For HfTi2CN2 (Immm), we search for the pressure that gives a density of 8.440 g/cm³ within 0.020 g/cm³. The calculations use PBE in VASP. Calculations are possible at 0, 4, 8, 12 and 16 GPa and at no intermediate or further settings.

The search begins at 0 GPa, where the result is 8.208 g/cm³. The value so far is too low. Since pressure raises the density, the next run moves to 4 GPa, which gives 8.333 g/cm³.

A linear estimate from the last two runs places the target near 7.4 GPa. We run at 8 GPa, the closest setting available, and obtain 8.452 g/cm³. The value falls within the tolerance, and the search concludes here.